## Selecting among crystals that contain yttrium by band gap

The task is to find which of 10 crystals that contain yttrium has a band gap of 1.936 eV, within 0.080 eV. The band gap is calculated for one candidate at a time with PBEsol in Quantum ESPRESSO. The following table lists the mean nearest-neighbour distance for each candidate, taken from earlier calculations.

<table>
<tr><th>candidate</th><th>mean nearest-neighbour distance (Å)</th></tr>
<tr><td>YScN2 (P4/mmm)</td><td>2.34</td></tr>
<tr><td>YSc3Al3In2N9 (P31m)</td><td>2.15</td></tr>
<tr><td>Y2PBr3 (P4/mmm)</td><td>2.77</td></tr>
<tr><td>YGaIn4N6 (Cm)</td><td>2.07</td></tr>
<tr><td>LaYPt4Pb4 (P4mm)</td><td>2.79</td></tr>
<tr><td>Y2InCu3O6 (C2/m)</td><td>1.92</td></tr>
<tr><td>LaYH6O6 (P-6)</td><td>1.20</td></tr>
<tr><td>BaYMg4 (P-6m2)</td><td>3.23</td></tr>
<tr><td>Y5Pb3 (P6_3/mcm)</td><td>3.11</td></tr>
<tr><td>YAlInN3 (I4mm)</td><td>2.09</td></tr>
</table>

Among crystals that contain yttrium, a larger mean nearest-neighbour distance mostly goes with a smaller band gap, according to earlier results. This guides the choice of candidates.

1. First calculated is LaYPt4Pb4. Its band gap comes out as 0.000 eV.
2. The result is too low, so the next candidate has a smaller mean nearest-neighbour distance: Y2InCu3O6, with 1.92 Å. It gives 1.914 eV.

The result is close enough to the target, and the search stops at this crystal.